**Steering the band gap of In2SiGeO7 (Cm) with the biaxial strain in the (010) plane**

The goal is to find the biaxial strain in the (010) plane at which the band gap of In2SiGeO7 (Cm) comes to 2.005 eV, give or take 0.020 eV. The tool for this is PBE, run in VASP 6.6.1. The calculations could be run only at -2.4, -1.2, 0, +1.2 and +2.4 %.

The first run, at 0 %, gives 2.240 eV.

That is too high. A single run does not show which way to go, so a second run follows at +1.2 %. It gives 2.146 eV.

By a linear estimate, the target lies near +3.0 %. The next run uses the closest setting, +2.4 %. It returns 2.005 eV.

This meets the target closely enough, and the search ends.